### Locating a crystal of a given Young's modulus among crystals that contain oxygen

We ask which of 12 crystals that contain oxygen has a Young's modulus of 241.97 GPa, within 8.00 GPa, and calculate the Young's modulus one candidate at a time with PBEsol in the unnamed plane-wave code.

The table below lists the formation energy of every candidate from earlier calculations.

```
candidate   structure  formation energy (eV/atom)
Ba8As4H2O      I4/mmm                       −1.20
MgZn4S3O2        Imm2                       −1.19
In2O3           P-3m1                       −1.49
Nb2O5            Pbam                       −2.63
Zr3GeO8         I-42m                       −3.08
ZrHfSiGeO8        I-4                       −2.91
GaInCu2O4        C2/m                       −1.24
ScZnAlO4         Imma                       −2.79
LuYTa2O8           C2                       −3.31
TaNbP2O8         Immm                       −2.09
MgTa2SiO8          P2                       −2.85
SbO2             C2/c                       −1.41
```

Earlier results for crystals that contain oxygen show that those with a higher formation energy mostly have a lower Young's modulus. This guides the choice of candidates. Our first calculation, on In2O3, returns 79.59 GPa. Too low. The next candidate, MgTa2SiO8, has a lower formation energy (−2.85 eV/atom) and yields 247.53 GPa. MgTa2SiO8 yields 247.53 GPa and so meets the target. The search takes two runs.